Target work function among films with (111) faces

r2SCAN calculations in VASP, one candidate at a time, seek a work function of 4.85 eV (within 0.06 eV) among 14 films with (111) faces. For each candidate, the mean nearest-neighbour distance from earlier calculations is as follows.

```json
[
  {"candidate": "YSn3(111)", "crystal structure": "Cu3Au type", "film": "10.7 Å", "mean nearest-neighbour distance (Å)": 3.149},
  {"candidate": "Cu3Ag(111)", "crystal structure": "Cu3Au type", "film": "8.6 Å", "mean nearest-neighbour distance (Å)": 2.569},
  {"candidate": "ThTl3(111)", "crystal structure": "Cu3Au type", "film": "8.2 Å", "mean nearest-neighbour distance (Å)": 3.279},
  {"candidate": "LuGa3(111)", "crystal structure": "Cu3Au type", "film": "4.8 Å", "mean nearest-neighbour distance (Å)": 2.671},
  {"candidate": "Th3Na(111)", "crystal structure": "Cu3Au type", "film": "5.7 Å", "mean nearest-neighbour distance (Å)": 3.366},
  {"candidate": "Ru2P(111)", "crystal structure": "antifluorite", "film": "15.8 Å", "mean nearest-neighbour distance (Å)": 2.375},
  {"candidate": "TiNi3(111)", "crystal structure": "Cu3Au type", "film": "8.2 Å", "mean nearest-neighbour distance (Å)": 2.461},
  {"candidate": "FeCo3(111)", "crystal structure": "Cu3Au type", "film": "4.0 Å", "mean nearest-neighbour distance (Å)": 2.406},
  {"candidate": "Ga2Au(111)", "crystal structure": "antifluorite", "film": "7.0 Å", "mean nearest-neighbour distance (Å)": 2.613},
  {"candidate": "Ni(111)", "crystal structure": "fcc", "film": "8.1 Å", "mean nearest-neighbour distance (Å)": 2.440},
  {"candidate": "YIn3(111)", "crystal structure": "Cu3Au type", "film": "10.5 Å", "mean nearest-neighbour distance (Å)": 3.200},
  {"candidate": "Cd3Ni(111)", "crystal structure": "Cu3Au type", "film": "4.7 Å", "mean nearest-neighbour distance (Å)": 2.704},
  {"candidate": "Sn(111)", "crystal structure": "fcc", "film": "8.2 Å", "mean nearest-neighbour distance (Å)": 3.148},
  {"candidate": "HgPt3(111)", "crystal structure": "Cu3Au type", "film": "9.2 Å", "mean nearest-neighbour distance (Å)": 2.791}
]
```

In earlier results for films with (111) faces, the work function is mostly smaller where the mean nearest-neighbour distance is larger. Candidates are chosen accordingly.

1. Starting with LuGa3(111) gives 3.52 eV.
2. Since the value is too low, the search moves to a smaller mean nearest-neighbour distance: FeCo3(111) (2.406 Å), giving 4.83 eV.

The result is within the tolerance, and this crystal is the one sought.